**Screening crystals that contain indium by longitudinal speed of sound**

Which of 11 crystals that contain indium has a longitudinal speed of sound of 7.5 km/s, within 0.1 km/s? We calculate the longitudinal speed of sound one candidate at a time with SevenNet-l3i5 in SevenNet 0.13.0.

The table shows the volume per atom of every candidate, taken from earlier calculations.

```
candidate   structure  volume per atom (Å³)
Ga3InSb4        P-43m                31.316
ScIn3O6            R3                12.937
ScInN2           Pmm2                12.347
GaIn2Te2Se       P3m1                27.991
AlGaIn2O4       P-3m1                12.773
InCd2N           R-3m                19.656
In3AgP2Te2      P-4m2                30.515
YScIn2N4          P-1                13.129
AlIn4P5           R3m                25.269
Sc2AlInN4        P2/m                11.261
In2CdGeO6       P-6m2                13.560
```

Among crystals that contain indium, a larger volume per atom mostly goes with a lower longitudinal speed of sound, according to earlier results. The search uses this to pick candidates.

The first candidate is AlIn4P5, and its longitudinal speed of sound comes out at 5.2 km/s.

We are below the target and move to a smaller volume per atom: In2CdGeO6, at 13.560 Å³, yields 4.8 km/s.

Against the rule of thumb, In2CdGeO6 takes us further from the target. The volume per atom is clearly not all that counts, and we go on. We are below the target and move to a smaller volume per atom: Sc2AlInN4, at 11.261 Å³, yields 7.5 km/s.

This is the crystal in question, and the search ends after three runs.